We search 10 crystals of space group Pm for one with a band gap of 2.015 eV to within 0.100 eV. Candidates are calculated one after another using PW91 in VASP. The crystal structures had been relaxed with PBEsol before these calculations. The table below lists the known mean atomic mass of every candidate.

```
candidate    mean atomic mass (u)
YSc4InN6                       39
NiPdPt2Si4                     83
Zr3Si3N8                       34
Si3Ge3N8                       30
ZrSi3Ge2N8                     31
Cu3AgAs4S4                     61
Sc4GaInN6                      37
MnCo4W3P4                      81
ScHfCu2                        88
CoPd3Si2Ge2                    72
```

For crystals of space group Pm, earlier results indicate that the band gap is mostly smaller when the mean atomic mass is higher. The search makes use of this.

The first candidate is Cu3AgAs4S4, with a band gap of 0.000 eV.

The result lies below the target. Moving to a lower mean atomic mass, we calculate Si3Ge3N8 (mean atomic mass 30 u) and find 3.313 eV.

A linear estimate from the last two results places the target near a mean atomic mass of 42 u. The closest remaining candidate is YSc4InN6 (39 u), which yields 0.528 eV.

The last two results define a straight line that reaches the target at a mean atomic mass of about 34 u. The nearest candidate still available is Zr3Si3N8, with 34 u, and its result is 1.947 eV.

No further crystals need to be examined, since this one meets the target within the tolerance.